Searching among crystals of space group Imm2 for a given effective hole mass

Calculations with PBEsol in VASP 6.6.1 are used to find which of 12 crystals of space group Imm2 has an effective hole mass of 0.50 mₑ, within 0.04 mₑ. They are made for one candidate at a time.

Previous calculations provide the minimum direct gap for all candidates. They are shown in the table that follows.

| candidate | minimum direct gap (eV) |
|---|---|
| MgCd4Se4S | 0.83 |
| ZrHfSnPbO6 | 2.02 |
| AlGaInAs3 | 0.45 |
| Mg6Zn2Te7Se | 0.51 |
| HfTiPb2O6 | 2.71 |
| MgHfAl2O6 | 3.93 |
| Zn7SeS6 | 1.77 |
| Cd3TeSeS | 0.44 |
| CaTi2PbO6 | 1.96 |
| Al2GaSbP2 | 0.67 |
| GaB2P3 | 0.64 |
| B3P2N | 0.89 |

For crystals of space group Imm2, previous results indicate that the minimum direct gap and the effective hole mass tend to rise together, those with a larger minimum direct gap mostly having a larger effective hole mass. We use this to pick candidates. The first candidate is B3P2N, whose effective hole mass comes out as 0.28 mₑ. The result lies below the target. We therefore turn to a crystal with a larger minimum direct gap, namely Zn7SeS6 (1.77 eV), and obtain 0.40 mₑ. A straight line through the last two points meets the target at a minimum direct gap of about 2.50 eV. The nearest candidate left, HfTiPb2O6 with 2.71 eV, gives 0.49 mₑ. Its result lies within the tolerance of the target, so this is the crystal sought, found after three runs.